HgPt2Te3 (P-3m1): the share of Pt replaced by Pd needed for a target volume per atom

This search finds the share of Pt replaced by Pd that gives HgPt2Te3 (P-3m1) a volume per atom of 24.04 Å³, within 0.02 Å³. Each run is a PBEsol calculation in Quantum ESPRESSO. Calculations are available only at 0, 25, 50, 75 and 100 %.

At 0 %, the first run yields 24.21 Å³. Starting from an end of the range gave a value that was too high. All remaining settings lie on one side, and 50 % is next. The result is 24.03 Å³.

This matches the target within the tolerance. The search ends here, after two runs. By interpolation, the setting for exactly 24.04 Å³ is about 47.2 %.